# A target effective electron mass among crystals of space group Pmm2

Among 10 crystals of space group Pmm2, one with an effective electron mass of 0.85 mₑ, within 0.02 mₑ, is sought. Candidates are calculated one at a time with PBEsol in CP2K. The calculations start from structures already relaxed with r2SCAN. The table lists the minimum direct gap for each candidate, taken from earlier calculations.

| candidate | minimum direct gap (eV) |
|---|---|
| LiZr2AlO6 | 2.3 |
| BaSn2PbO6 | 1.5 |
| ZrSn2Pb3O9 | 1.8 |
| BaHf2PbO6 | 3.7 |
| HfPbBi2O6 | 1.0 |
| ZrPbBi2O6 | 1.1 |
| BaHf2SnO6 | 3.2 |
| BaZr2PbO6 | 3.5 |
| Y2Sc3Al2InN8 | 0.6 |
| LiHf2AlO6 | 2.6 |

The choice rests on earlier results for crystals of space group Pmm2, in which a larger minimum direct gap mostly comes with a larger effective electron mass. The first candidate is Y2Sc3Al2InN8, and its effective electron mass comes out as 0.32 mₑ. The result is too low. Next is BaHf2SnO6, whose minimum direct gap is larger at 3.2 eV, and it gives 0.87 mₑ. Its result matches the target of 0.85 mₑ within the tolerance, and the search stops after two runs.